## Finding the right biaxial strain in the (110) plane for a chosen effective hole mass in Rb2CaH4 (I4/mmm)

The question here is which biaxial strain in the (110) plane brings the effective hole mass of Rb2CaH4 (I4/mmm) to 1.28 mₑ, within 0.01 mₑ. We answer it with WC calculations in SIESTA 5.4.2. Runs are possible at -3, -2, -1 and 0 %, and at no other settings.

We start at 0 % and get 1.36 mₑ. The opening run sat at one end of the range of settings, and its value was too high. With only one direction left to explore, we move to -2 %, which produces 1.28 mₑ. That is close enough, and the search ends.